## Adjusting the share of O replaced by P to reach a target distance to the site's neighbours in SrFeO2 (P4/mmm)

The task is to find the share of O replaced by P at which SrFeO2 (P4/mmm) has a distance to the site's neighbours of 2.04 Å, within 0.02 Å. For this, calculations are made with PET-OMat-S in UPET 0.3.1. Runs are restricted to a fixed set of settings, namely 0, 6.25, 12.5 and 25 %.

At 12.5 %, the first run gives 2.30 Å. This value is too high. From a single run it cannot be told in which direction to go, so a second run is made at 6.25 %. It gives 2.25 Å. The last step went in the right direction but not far enough. The next run is therefore made further on, at 0 %, and gives 2.04 Å. The required accuracy has been reached, and the search is finished with three runs.